To find the pressure at which the volume per atom of BaTiO3 (cubic perovskite) comes to 12.86 Å³ (within 0.02 Å³), I ran PBE calculations in CP2K. Runs were only possible at 0, 1.5, 3 and 4.5 GPa, so the answer is limited to those points.

I began at 0 GPa and got 13.19 Å³. Here the physics helps: pressure lowers the volume per atom. With the current value too high, the search moves to 1.5 GPa, giving 13.07 Å³. Linearly, the last two runs point to about 4.1 GPa. I used 4.5 GPa, the nearest setting, and got 12.85 Å³. That is within tolerance of the target, so the search stops here.